The lattice parameter a of ReW (Cmmm) was calculated with VASP 6.6.1 at the PBEsol level for several values of the share of W replaced by Mn, until a value of 3.115 Å was reached within 0.002 Å. No runs are possible at settings other than 0, 6.25, 12.5 and 25 %.

The search was started at 6.25 %, where 3.106 Å was found.

The first result is below the target, so a second point at 25 % was calculated to find the direction of change. A value of 3.074 Å was obtained.

A straight line through the last two runs reaches the target at about 1.0 %. The nearest available setting, 0 %, gave 3.115 Å.

Agreement within the tolerance was thereby reached after three runs, and the search was ended.

All runs described above are listed in the following table in the order in which they were performed.

| share replaced (%) | a (Å) |
|---|---|
| 6.25 | 3.106 |
| 25 | 3.074 |
| 0 | 3.115 |